A crystal with a substitution energy of 1.57 eV, within 0.02 eV, was searched for among 12 arsenic-doped crystals. To this end, the substitution energy was computed with VASP 6.6.1, using r2SCAN+D3(BJ), for one candidate at a time.

Earlier calculations provide the change in volume per atom for every candidate. These values are given below.

| candidate | crystal structure | defect | change in volume (%) |
|---|---|---|---|
| Sn2TeS3 | P3m1 | As-doped, cell of 24 atoms | −1.5 |
| TaMoS4 | P-6m2 | As-doped, cell of 24 atoms | 0.3 |
| Hf2Se3S | P-3m1 | As-doped, cell of 36 atoms | −0.8 |
| Sn2SeS3 | P3m1 | As-doped, cell of 24 atoms | −0.1 |
| Ga2SeS | R3m | As-doped, cell of 32 atoms | −0.3 |
| GaSe | R3m | As-doped, cell of 28 atoms | −1.2 |
| MoSeS | P-6m2 | As-doped, cell of 24 atoms | −0.4 |
| HfSeS | P-6m2 | As-doped, cell of 24 atoms | 0.7 |
| NbSe2 | P-6m2 | As-doped, cell of 36 atoms | −0.3 |
| Se | P3_221 | As-doped, cell of 27 atoms | −2.0 |
| Ga3InS4 | P3m1 | As-doped, cell of 32 atoms | 0.1 |
| WMo3Se5S3 | P3m1 | As-doped, cell of 36 atoms | −0.1 |

Among arsenic-doped crystals, a larger change in volume per atom has been found in earlier results to go mostly with a higher substitution energy, and the selection was guided accordingly. The search was started with As-doped WMo3Se5S3, giving 1.77 eV. The value being above the target, the next candidate was As-doped MoSeS, which has a smaller change in volume per atom (−0.4 %). It gave 1.67 eV. Fitting a straight line to the last two results pointed to a change in volume per atom of about −0.7 %. Next was As-doped Hf2Se3S, with −0.8 %, the nearest available. Result: 2.91 eV. Contrary to expectation, the value obtained for As-doped Hf2Se3S lies further from the target, showing that the change in volume per atom alone does not govern the outcome. The search was continued. A crystal with a smaller change in volume per atom was required, since the result was too high. For As-doped Se, with −2.0 %, the calculation yielded 0.32 eV. A straight line through the last two results put the target at a change in volume per atom of about −1.4 %. Of the candidates left, As-doped Sn2TeS3 came nearest, at −1.5 %, and gave 1.58 eV. Since this result lies within the tolerance, the search was concluded with this crystal.